We search for the share of V replaced by Nb that brings the density of VB (rock salt) to 6.130 g/cm³ within 0.090 g/cm³, using LDA in VASP. The setup permits calculations at 0, 33.3, 66.7 and 100 % and at no other settings.

We start at 0 % and obtain 5.482 g/cm³.

Because the first run sits at an end of the range and falls short, the search continues on the one remaining side. Setting 33.3 % follows and yields 6.124 g/cm³.

This lies within the tolerance around the target of 6.130 g/cm³, so the search stops after two runs.